# Search among crystals of four elements for a target density

This section searches 12 crystals of four elements for a density of 3.79 g/cm³, within 0.08 g/cm³. Calculations are done individually with UPET, using PET-MAD-S 1.6. The following table lists the candidates with their mean atomic masses, which are known beforehand.

```
candidate	structure	mean atomic mass (u)
CaZnSnSe4	Aem2	77.15
TaVCdO6	P-1	48.92
Ga2In2As3N	Pm	75.98
YAl3B2N6	P3m1	22.96
Zn2Cd3HgSe6	P3m1	95.20
Sn4Te2SeS	Pmm2	105.13
Mg2Zn2H5F3	Cm	20.12
CaLiInF6	P-31c	30.65
AlGaAsP	I2_12_12_1	50.65
NaSr2AsI2	P-6m2	87.83
BaSrZnAs2	P3m1	88.03
Sc3AgAs2Te2	P-4m2	80.97
```

For crystals of four elements, earlier results indicate that a higher mean atomic mass mostly goes with a higher density. The next candidate is chosen on this basis.

First run: Sn4Te2SeS, with a density of 5.85 g/cm³. Above target. Next is AlGaAsP, with a lower mean atomic mass (50.65 u). Result: 3.89 g/cm³. The linear estimate is a mean atomic mass of about 47.87 u. Among the candidates not yet calculated, TaVCdO6 is closest with 48.92 u. It gives 6.48 g/cm³. For TaVCdO6, the value shifted in the wrong direction. The mean atomic mass therefore does not determine the result alone, and further candidates are needed. Since the value is above the target, Mg2Zn2H5F3 is chosen next for its lower mean atomic mass of 20.12 u. It yields 3.32 g/cm³. From a straight line through the two most recent results, the target lies at a mean atomic mass of about 24.40 u. The next run is therefore YAl3B2N6 (mean atomic mass 22.96 u), giving 3.79 g/cm³. The crystal therefore matches the target, and no further candidates are needed.